### Band gap among crystals of three elements

The candidates are 13 crystals of three elements. The goal is a band gap of 0.293 eV, within 0.070 eV. We calculate the band gap of one candidate after another, with PW91 in GPAW. All structures had been relaxed with r2SCAN first. That is a different method from the one used here.

The candidates and their known mean atomic mass are listed here.

| candidate | mean atomic mass (u) |
|---|---|
| ZrWSe4 (Pc) | 98 |
| GaAgSe2 (I-42d) | 84 |
| LuNbO4 (P-4m2) | 55 |
| Zn2SeS (P3m1) | 60 |
| ZrHfSi2 (Pmmm) | 81 |
| TiNbSe4 (Pmn2_1) | 76 |
| PdPtSi2 (Pmc2_1) | 89 |
| MgAl2C2 (P-3m1) | 20 |
| AlPO4 (P3_121) | 20 |
| NaAu3S2 (C2/m) | 113 |
| Si14GeC (P-4m2) | 30 |
| WMoO6 (Cmmm) | 47 |
| SiGeSn2 (P2/c) | 85 |

Earlier results for crystals of three elements help here. In these, the band gap is mostly smaller when the mean atomic mass is higher.

First candidate: AlPO4. Result: 5.913 eV. The value is too high. A higher mean atomic mass should help, so we try ZrWSe4 (98 u). It gives 0.000 eV. A linear estimate from the last two results gives a mean atomic mass of about 94 u. The closest remaining candidate is PdPtSi2 (89 u). Its result is 0.000 eV. That is too low. So a crystal with a lower mean atomic mass is next: GaAgSe2, with 84 u. It gives 0.350 eV. This is the crystal we were looking for.